Target: mean nearest-neighbour distance of PbSe (Cmcm) equal to 2.834 Å (tolerance 0.001 Å). Varied: strain along [100] under uniaxial stress. Method: LDA, SIESTA 5.4.2. No runs are provided outside the set -1.2, 0, +1.2 and +2.4 %.

The search starts at 0 %, which gives 2.839 Å.
The value is above the target, and the direction of change is not yet known. A second run at -1.2 % gives 2.844 Å.
Fitting a straight line to the last two results puts the target near +1.2 %. The run at +1.2 %, the closest available setting, gives 2.834 Å.
The result matches 2.834 Å within the tolerance. The search ends after three runs.